Which of the films with (11-20) faces has the electron affinity we want

I used PBE in GPAW to find which of 13 films with (11-20) faces reaches an electron affinity of 4.253 eV. The tolerance was 0.040 eV, and each run covered one candidate.

The band gap of every candidate is already known from earlier calculations. I have listed them below.

| candidate | crystal structure | film | band gap (eV) |
|---|---|---|---|
| LaAuO2(11-20) | R-3m | 7.8 Å | 2.494 |
| SnPb2TeS2(11-20) | P3m1 | 8.7 Å | 0.967 |
| InCuO2(11-20) | P6_3/mmc | 5.0 Å | 0.272 |
| Cd2SeS(11-20) | R-3m | 8.0 Å | 0.256 |
| Al2SbP(11-20) | R3m | 12.4 Å | 0.639 |
| AlGaSbP(11-20) | R3m | 4.2 Å | 1.748 |
| MgCd3Te2Se2(11-20) | P3m1 | 11.3 Å | 1.394 |
| Cd2TeS(11-20) | R3m | 6.7 Å | 1.485 |
| CaAl2Ge2(11-20) | P-3m1 | 8.4 Å | 0.351 |
| AlGaInAs3(11-20) | P3m1 | 10.4 Å | 0.911 |
| Cd2TeSe(11-20) | P3m1 | 11.3 Å | 1.236 |
| MgZn3Se2S2(11-20) | P3m1 | 8.0 Å | 2.331 |
| MgSnAs2(11-20) | R3m | 8.6 Å | 0.563 |

I went by a trend seen in earlier results for films with (11-20) faces. Those with a larger band gap mostly have a smaller electron affinity.

The search began with MgZn3Se2S2(11-20). That gives 3.649 eV.

The result is below the target. I moved to a crystal with a smaller band gap, AlGaSbP(11-20) with 1.748 eV. It comes out at 3.504 eV.

AlGaSbP(11-20) took the result further from the target. That shows the band gap is only a rough guide. Since the value falls short, we chose SnPb2TeS2(11-20), with a smaller band gap of 0.967 eV, and obtained 3.469 eV.

With SnPb2TeS2(11-20), the rule of thumb failed. Other factors besides band gap matter here. Since we fell short, we look for a smaller band gap. Cd2SeS(11-20), at 0.256 eV, gives 4.923 eV.

A straight line through the last two points suggests a band gap of about 0.584 eV. So I took MgSnAs2(11-20), at 0.563 eV, the closest remaining match. That gives 4.518 eV.

The linear estimate from the last two results points to a band gap near 0.764 eV. The closest remaining candidate is Al2SbP(11-20), with 0.639 eV. Its result is 4.241 eV.

That matches the target of 4.253 eV. The search ends with this crystal, after six runs.